### Screening crystals that contain molybdenum for a given elastic constant C13

The search covers 8 crystals that contain molybdenum, with the goal of an elastic constant C13 of 39.2 GPa to within 6.0 GPa. Candidates are calculated one by one with PET-OMAD-S as implemented in UPET 0.3.1.

For each candidate, the volume per atom has already been calculated. These values are given in the table that follows.

| candidate | structure | volume per atom (Å³) |
|---|---|---|
| MoC | WC type | 10.166 |
| Ba2TiMoO6 | P4/mmm | 12.756 |
| HfMoN2 | P4/mmm | 10.598 |
| BaMoO4 | I4_1/a | 16.453 |
| MoSiC | I4mm | 11.647 |
| Al2Mo | I4_1/amd | 14.843 |
| Ru3Mo2 | P3m1 | 14.139 |
| TiVMoN3 | P3m1 | 9.175 |

Earlier results for crystals that contain molybdenum show that those with a larger volume per atom mostly have a lower elastic constant C13. This guides the choice of candidates.

Starting with Al2Mo, the search obtains an elastic constant C13 of 112.9 GPa. Because the last result is too high, the search moves to a crystal with a larger volume per atom, namely BaMoO4 (16.453 Å³). The result is 42.8 GPa. This is close enough to the target of 39.2 GPa, and the search among the crystals ends here.